We seek the pressure at which the lattice parameter b of TaVMoO8 (Cm) comes to 3.727 Å, within 0.003 Å. Each run is a calculation with PBEsol in VASP 6.6.1. Runs are possible at 0, 2.5, 5, 7.5 and 10 GPa and at no other setting.

Starting at 7.5 GPa, we obtain 3.697 Å. The current value is too low. Since pressure usually shortens the lattice parameters, the setting should move accordingly. The next run uses 2.5 GPa. Its value is 3.727 Å. The result falls within the tolerance around the target. The search is complete after two runs.